At which strain along [111] under uniaxial stress does the volume per atom of EuO (rock salt) come to 16.509 Å³, within 0.008 Å³? We answer this with MACE-MPA-0 calculations in MACE. The workflow supports runs at -1, -0.5, 0, +0.5 and +1 % and at no other settings.

We start at 0 %, which gives 16.420 Å³.
With the value too low at this point, the physics helps: stretching a crystal usually gives it more volume. Following that, the next setting is +0.5 %, which gave 16.462 Å³.
From a straight line through the two latest points, the target should lie near +1.06 %. At +1 %, the nearest available setting, we get 16.504 Å³.
That is within the tolerance, so the search stops here.